## Biaxial strain in the (001) plane required for a target mean nearest-neighbour distance in TaNb3N4 (Pmm2)

This record addresses the following question: at which biaxial strain in the (001) plane does the mean nearest-neighbour distance of TaNb3N4 (Pmm2) reach 2.2491 Å, within 0.0010 Å? The answer is determined by calculations with PET-OMat-S in UPET. Results exist for the settings 0, +1.5, +3 and +4.5 % only. Intermediate settings were not computed.

The search begins at 0 %, where the result is 2.2352 Å. As stretching a crystal usually moves its atoms apart, and the value obtained so far was too low, the search continued with +3 %. The result was 2.2544 Å. From the last two points, a linear estimate puts the target at roughly +2.2 %. The nearest setting is +1.5 %, where the result is 2.2489 Å. With this result the target of 2.2491 Å is met within the tolerance, and the search ends.